To find the pressure giving GeSn2N4 (Pm) a lattice parameter a of 8.4206 Å (tolerance 0.0100 Å), a series of PBEsol calculations was carried out in the unnamed code. Runs can be carried out at 0, 2, 4 and 6 GPa, and nowhere in between.

At 0 GPa, the first calculation gives 8.4580 Å. At this stage the result is too high. It is known that pressure usually shortens the lattice parameters, so the search moved to 4 GPa, which gave 8.3448 Å. A straight line through the last two runs reaches the target at about 1.3 GPa. The nearest available setting is 2 GPa, which gives 8.3993 Å. No setting meets the tolerance. The target of 8.4206 Å lies between the results for the neighbouring settings 0 GPa and 2 GPa, but neither is close enough. The nearer is 2 GPa, with 8.3993 Å, and a straight line between the two results reaches the target at about 1.3 GPa.